## Finding the biaxial strain in the (0001) plane that gives SnSeS (P3m1) a target volume per atom

For SnSeS (P3m1), we look for the biaxial strain in the (0001) plane at which the volume per atom comes to 23.958 Å³ within 0.030 Å³. All runs use PBE+D3(BJ) and are done in Quantum ESPRESSO. Runs can be done at 0, +1, +2 and +3 %, but not at any setting in between or beyond.

A first calculation at +3 % yields 24.549 Å³. So far the value is too high. Since stretching a crystal usually gives it more volume, the next setting to try is +1 %, which gives 24.176 Å³. A linear estimate from the last two runs points to about -0.2 %. We use 0 %, the nearest setting we can run, and obtain 23.957 Å³. This lies within the tolerance, and we stop here after three runs.

For reference, here are all the runs in the order they were carried out.

```
strain (%)  volume per atom (Å³)
3                         24.549
1                         24.176
0                         23.957
```